### Finding the pressure that gives V (bcc) the wanted volume per atom

Using PET-OMat-S in UPET, we search for the pressure that gives V (bcc) a volume per atom of 13.14 Å³, within 0.05 Å³. Only the settings 0, 4, 8, 12 and 16 GPa were available for the calculations.

We start at 0 GPa, which gives 13.43 Å³. The value so far is too high. Since pressure lowers the volume per atom, the next setting should lie on the side that corrects this, so we try 4 GPa, which gives 13.13 Å³.

Since the result now agrees with the target within the tolerance, no further runs are needed. From interpolation between the runs, exactly 13.14 Å³ corresponds to roughly 3.87 GPa.